We look for the biaxial strain in the (0001) plane that brings the volume per atom of TiSi6C7 (R3m) to 10.88 Å³, within 0.03 Å³, using MACE-MPA-0 calculations in MACE 0.3.16. Each candidate setting must come from this list: -1.5, -0.75, 0, +0.75 and +1.5 %.

A first calculation at 0 % yields 10.96 Å³.

The value so far is too high. Since stretching a crystal usually gives it more volume, the next run moves to -0.75 %, which gives 10.83 Å³. Between -0.75 % and 0 %, which are adjacent settings, the result passes through 10.88 Å³ somewhere, but neither setting lands close enough. -0.75 % gets nearest, at 10.83 Å³. A straight-line estimate places the crossing at about -0.46 %.